I look among 11 crystals of three elements for one with a mean nearest-neighbour distance of 2.49 Å, to within 0.04 Å. Each candidate is calculated in turn with PBEsol in SIESTA 5.4.2. The mean atomic mass of each candidate, known before the search:

| candidate | mean atomic mass (u) |
|---|---|
| SrNb2O6 (P4/mmm) | 41.05 |
| ScHfSn (P4/nmm) | 114.05 |
| MgCd3O4 (Cmmm) | 53.19 |
| Ge2Bi2Se5 (Cm) | 106.45 |
| CuAg2Sn (Pmn2_1) | 99.50 |
| Al3BN4 (Pm) | 18.47 |
| V3WO8 (Cmmm) | 38.72 |
| GaNi6Si2 (P-62m) | 53.12 |
| Ba3Ga2O6 (I4/mmm) | 58.86 |
| GaCuS2 (R-3m) | 49.35 |
| Ti2Nb3Si3 (P6_3/mcm) | 57.34 |

Earlier results for crystals of three elements show that those with a higher mean atomic mass mostly have a larger mean nearest-neighbour distance. I use this to choose the next candidate.

1. I begin with V3WO8 and get 1.92 Å.
2. That is below the target. I move to a higher mean atomic mass and take CuAg2Sn (99.50 u), which gives 2.81 Å.
3. Above target, so I go to Ti2Nb3Si3, with a lower mean atomic mass of 57.34 u, and get 2.59 Å.
4. Taking the last two results as a straight line, the target lies at a mean atomic mass near 38.18 u, so I calculate SrNb2O6 (41.05 u) next: 2.05 Å.
5. Drawing a straight line through the last two points, I expect the target near a mean atomic mass of 54.32 u. I take MgCd3O4 (53.19 u) and get 2.25 Å.

No match found. I made five runs in total. The data so far and the search rule suggest the crystal should have a mean atomic mass from 53.19 u to 57.34 u, but every candidate left untried falls outside that range. The closest was Ti2Nb3Si3 (2.59 Å).